Screening crystals of space group R3 that contain oxygen for a chosen band gap

Which of these 11 crystals of space group R3 that contain oxygen has a band gap of 6.3 eV? We accept anything within 0.1 eV and check candidates one by one with HSE06 calculations in VASP. These calculations use structures that were relaxed with a different method, PBE. The mean atomic mass is known for each crystal on the list:

| candidate | mean atomic mass (u) |
|---|---|
| Mg2TiGeO6 | 27 |
| Hf2AgSbO6 | 68 |
| Zn2GeSnO6 | 42 |
| HfTiMn2O6 | 43 |
| TiAg2WO6 | 54 |
| MgZnSi2O6 | 24 |
| LuY2ScO6 | 49 |
| ScFe2BiO6 | 46 |
| Mg2HfGeO6 | 40 |
| HfZnCdGeO6 | 52 |
| Mg2ZrGeO6 | 31 |

Among crystals of space group R3 that contain oxygen, earlier results show that a higher mean atomic mass mostly comes with a smaller band gap. This guides which candidate we try next.

Starting with HfZnCdGeO6, the band gap is 4.0 eV. As the result falls short of the target, Mg2TiGeO6, with a lower mean atomic mass of 27 u, is calculated next and gives 4.8 eV. This is below the target. The next crystal is MgZnSi2O6, whose mean atomic mass of 24 u is lower. It gives 6.3 eV. This is the crystal we were looking for, so the search ends here.